The search covers 8 crystals that contain arsenic for a band gap of 1.439 eV, within 0.050 eV. Each candidate is run separately with DSH in VASP. All crystal structures had been relaxed with another method, HSE06, before these runs.

The table gives the known mean atomic mass for every candidate.

| candidate | mean atomic mass (u) |
|---|---|
| InAsF6 (R-3) | 37.97 |
| Al4GaAs3P2 (I-4m2) | 46.44 |
| AlInAs2 (P3m1) | 72.91 |
| Zn3Al3Sb2AsSe3 (Cm) | 69.37 |
| Ga3AsN2 (Cmc2_1) | 52.02 |
| Al4GaSb2As3 (I-4m2) | 64.59 |
| ZnAlAsSe (R3m) | 61.56 |
| Zn3Al3SbAs2Se3 (Cm) | 65.47 |

The choice is guided by earlier results for crystals that contain arsenic: a higher mean atomic mass has mostly come with a smaller band gap.

First up is Zn3Al3Sb2AsSe3, at 1.690 eV. To come down, the next choice is AlInAs2, whose mean atomic mass of 72.91 u is higher. It gives 1.433 eV. This is the crystal that was wanted, and the search ends.